Goal: find the biaxial strain in the (100) plane at which HfSnO4 (Cmmm) has a volume per atom of 12.85 Å³, give or take 0.02 Å³. Method: PBE in VASP 6.6.1. Calculations were possible at -0.8, 0, +0.8 and +1.6 %, and at no other settings.

Starting point 0 %, result 12.68 Å³. Stretching a crystal usually gives it more volume. Given that the value is too low, +1.6 % is the sensible next setting, and it gives 13.00 Å³. A straight line through the last two runs reaches the target at about +0.85 %. The nearest available setting is +0.8 %, which gives 12.84 Å³. That meets the target of 12.85 Å³ within the tolerance. The search is finished.